Problem: at which biaxial strain in the (0001) plane does the mean nearest-neighbour distance of TaVSn2TeSeS6 (P3m1) reach 2.5828 Å, within 0.0010 Å? I answer this with rVV10 calculations in the unnamed plane-wave code. Only the following settings can be computed: 0, +0.8, +1.6 and +2.4 %.

Starting at +0.8 %, I get 2.5761 Å. With the value too low, I use the fact that stretching a crystal usually moves its atoms apart and pick +2.4 % next. This gives 2.5898 Å.

From the last two points, a straight line gives roughly +1.58 %. The closest setting I can use is +1.6 %, and it gives 2.5829 Å. That is within tolerance: +1.6 % gives 2.5829 Å. I made three runs to get here.

All runs from the steps above are listed below in the order I made them.

| strain (%) | mean nearest-neighbour distance (Å) |
|---|---|
| 0.8 | 2.5761 |
| 2.4 | 2.5898 |
| 1.6 | 2.5829 |